## Target refractive index among crystals of three elements

This page records a search among 9 crystals of three elements for a refractive index of 2.344, with a tolerance of 0.030. Each candidate is calculated in turn with LDA in VASP 6.6.1. For the structures, we used geometries relaxed with r2SCAN. The table below lists the band gap for each candidate, taken from earlier calculations.

```json
[
  {"candidate": "CaMgC4 (Cmmm)", "band gap (eV)": 1.757},
  {"candidate": "YAuO2 (R-3m)", "band gap (eV)": 2.558},
  {"candidate": "RbPF6 (R-3)", "band gap (eV)": 7.263},
  {"candidate": "ZnCO3 (R-3c)", "band gap (eV)": 3.575},
  {"candidate": "AlAgS2 (P6_3/mmc)", "band gap (eV)": 1.549},
  {"candidate": "TiSnO3 (P4mm)", "band gap (eV)": 0.879},
  {"candidate": "LaCuO2 (P6_3/mmc)", "band gap (eV)": 2.444},
  {"candidate": "AlCuO2 (R-3m)", "band gap (eV)": 1.998},
  {"candidate": "ScIn3O6 (R3)", "band gap (eV)": 2.127}
]
```

Among crystals of three elements, a larger band gap has mostly gone with a lower refractive index in earlier results. We use this to choose the next candidate.

The first candidate is RbPF6, and its refractive index comes out as 1.397. Since the value is too low, a crystal with a smaller band gap comes next. That is YAuO2, at 2.558 eV, and it yields 2.372. That matches the target of 2.344, and the search stops after two runs.